# Search over strain along [010] under uniaxial stress for the target density of Zr2Sn3Se10 (C2/m)

This memo records a search for the strain along [010] under uniaxial stress at which Zr2Sn3Se10 (C2/m) has a density of 5.592 g/cm³, within 0.004 g/cm³, using r2SCAN+D3(BJ) in VASP. Only the settings -1.6, -0.8, 0, +0.8 and +1.6 % can be run.

Run 1 at 0 %: 5.617 g/cm³. Stretching a crystal usually lowers its density. With the value too high, this points to +1.6 % as the next setting. Result: 5.574 g/cm³.

A straight line through the last two runs reaches the target at about +0.93 %. The nearest available setting is +0.8 %, which gives 5.594 g/cm³. This is within tolerance of the target, and the search ends.